Which of the 10 films that contain sulfur has an ionisation energy of 7.389 eV? A result within 0.090 eV is accepted, and the ionisation energy is obtained for each candidate separately from LDA calculations in VASP 6.6.1. The geometries were taken from an earlier relaxation carried out with r2SCAN.

The band gap of each candidate is known from earlier calculations and is listed in the table below.

```
candidate	crystal structure	film	band gap (eV)
Ag2S3(010)	Fdd2	12.3 Å	1.256
Cd3SeS2(100)	Imm2	8.4 Å	1.432
CaSO4(100)	Cmcm	3.5 Å	5.104
Na4ZnCdS4(001)	I222	21.8 Å	1.936
Lu2S3(0001)	R-3c	9.0 Å	2.340
ZnCu2GeSe2S2(110)	Pmn2_1	10.0 Å	0.945
KBiS2(11-20)	R-3m	6.1 Å	0.775
Mg4Se3S(11-20)	P-6m2	4.5 Å	2.484
Ba2MgSO6(110)	Fm-3m	11.0 Å	1.165
InAgS2(010)	Pna2_1	8.2 Å	1.208
```

Earlier results for films that contain sulfur show a tendency for a larger band gap to go with a higher ionisation energy, and this tendency guides the search.

1. A first calculation is made for Mg4Se3S(11-20), giving 6.081 eV.
2. As the result is too low, CaSO4(100) is taken next, its band gap of 5.104 eV being larger. The calculation gives 7.446 eV.

The value of 7.446 eV for CaSO4(100) is close enough to the target, so no further candidates are calculated.